This entry records a search for the number of layers that brings the minimum direct gap of HfS2 (CdI2 type) to 1.833 eV, with a tolerance of 0.010 eV. Each run uses PBE+D3(BJ) in GPAW. Calculations are available only at 1, 2, 3 and 5 layers.

The first run, at 3 layers, gives 1.916 eV. The result exceeds the target, and a second point is needed to see which way to go. At 2 layers the value is 2.011 eV. That step took the value further from the target. Trying the other side, at 5 layers, gives 1.836 eV. As this is within the tolerance around the target, the search ends.